The density of Si2GeN4 (Pm) is to be brought to 3.95 g/cm³, within 0.01 g/cm³, by varying the biaxial strain in the (100) plane. Each run is a PBEsol calculation in Quantum ESPRESSO 7.5. The accessible settings are limited to -3, -2, -1 and 0 %.

A first run at -3 % yields 4.10 g/cm³.

The result so far is too high. As stretching a crystal usually lowers its density, the search moves to -2 %, which yields 4.05 g/cm³.

A linear estimate from the last two runs gives about 0.0 %. The next run uses the nearest setting, 0 %, and gives 3.95 g/cm³.

This lies within the tolerance of the target, so no further run is needed. Total: three runs.

The table lists every run, in order of execution.

```
strain (%)  density (g/cm³)
-3                     4.10
-2                     4.05
0                      3.95
```